Problem: which of 11 crystals of space group R3m has a minimum optical phonon frequency of 40.19 cm⁻¹, within 4.00 cm⁻¹? I calculate the minimum optical phonon frequency with PET-MAD-S 1.6 in UPET, one candidate at a time.

I start from the bulk moduli found in earlier calculations, listed here for each candidate.

```
candidate	bulk modulus (GPa)
SiSn3Pb	42.65
Si5Ge2C3	132.07
HgZnTe2	42.65
InBP2	88.24
TiMoCN	276.80
Ga6InSb7	46.70
Zn5Te4S	50.75
Si6SnC	95.77
Al7Sb2As4P	63.31
Al2Ga3Sb3As2	57.54
Al3B2Sb3As2	68.51
```

In earlier results for crystals of space group R3m, the minimum optical phonon frequency is mostly higher when the bulk modulus is higher. This tells me which candidate to try.

I start with InBP2, whose minimum optical phonon frequency comes out as 102.01 cm⁻¹. To bring the value down I need a lower bulk modulus, so I calculate SiSn3Pb (42.65 GPa) and find 21.09 cm⁻¹. I draw a straight line through the last two results. It meets the target at a bulk modulus near 53.41 GPa, so I take Zn5Te4S, with 50.75 GPa, and get 32.70 cm⁻¹. The value is too low, so the next candidate is Al7Sb2As4P, with a higher bulk modulus of 63.31 GPa. It yields 35.43 cm⁻¹. The result is below the target. Next I try Al3B2Sb3As2, whose bulk modulus is higher (68.51 GPa), and obtain 42.02 cm⁻¹. This is the crystal I was looking for, found after five runs.